# Volume per atom of Ti2ZnSi (Pmmm) as a function of share of Ti replaced by Ta

The share of Ti replaced by Ta at which the volume per atom of Ti2ZnSi (Pmmm) reaches 14.789 Å³, within 0.050 Å³, is sought by calculations with PBEsol in VASP 6.6.1. The available settings are limited to 0, 25, 50, 75 and 100 %.

The first run, at 100 %, gives 15.331 Å³.

The first run was made at one end of the available settings, and its value was too high. Only settings on one side remain, so 50 % was run next. It gave 14.805 Å³. This is within the tolerance, and the search ends after two runs.